**Finding the biaxial strain in the (0001) plane that sets the mean nearest-neighbour distance of NaN3 (R-3m)**

Target: a mean nearest-neighbour distance of 1.508 Å for NaN3 (R-3m), within 0.001 Å. Setting: biaxial strain in the (0001) plane. Method: PBEsol in VASP 6.6.1. Calculations are available only at -1.6, -0.8, 0, +0.8 and +1.6 %.

A first run at 0 % yields 1.512 Å. The current result is too high. It is known that stretching a crystal usually moves its atoms apart. The search therefore moves to -0.8 %, which gives 1.510 Å. A straight line through the last two points meets the target near -1.60 %. We take -1.6 %, the nearest setting, which gives 1.508 Å. It matches the target of 1.508 Å within the tolerance. No further runs are needed.